The task is to find, among 16 crystals that contain aluminium, one with a maximum zone-centre phonon frequency without LO shift of 696.8 cm⁻¹ (within 20.0 cm⁻¹). Candidates are calculated one by one using PBE in Quantum ESPRESSO. For reference, the table below gives the bulk modulus of the candidates, taken from earlier calculations.

| candidate | structure | bulk modulus (GPa) |
|---|---|---|
| Al2CdTe4 | spinel | 46.7 |
| AlInO3 | R3m | 182.8 |
| Al5As3P2 | R3m | 72.9 |
| Al3SbAsP | P3m1 | 63.2 |
| Al2O3 | R-3c | 234.3 |
| Sc2AlGaN4 | R3m | 206.4 |
| AlGaF6 | R-3 | 36.5 |
| ScZnAlPd | F-43m | 108.8 |
| AlP | wurtzite | 82.5 |
| AlSb | zinc blende | 49.4 |
| Al5GaN6 | P31m | 190.7 |
| AlInCdO4 | R3m | 144.1 |
| Al3As2P | Imm2 | 72.1 |
| YScAlN3 | P3m1 | 190.1 |
| ScAl2In3N6 | P31m | 144.2 |
| Al3BAs2P2 | Pmm2 | 84.5 |

We can use a trend seen before in crystals that contain aluminium: a higher bulk modulus mostly comes with a higher maximum zone-centre phonon frequency without LO shift. It points to the next candidate. The search opens with ScZnAlPd, whose maximum zone-centre phonon frequency without LO shift is 251.1 cm⁻¹. The result is too low. We move to Sc2AlGaN4, whose bulk modulus is higher at 206.4 GPa, and get 688.6 cm⁻¹. This is the one. No further candidates are needed.